This search looks for the biaxial strain in the (010) plane that gives Ge2N2O (Cmc2_1) a density of 4.626 g/cm³, with a tolerance of 0.010 g/cm³. All runs use PET-OMat-S in UPET 0.3.1. The available settings are limited to -3, -2, -1 and 0 %.

At −1 %, the first result is 4.487 g/cm³. It is known that stretching a crystal usually lowers its density. The value so far being too low, −2 % was chosen next and gave 4.559 g/cm³. By a straight line through the two latest values, the target lies at about −2.9 %. At −3 %, the nearest setting, the result is 4.626 g/cm³. This lies within the tolerance of the target, so the search ends.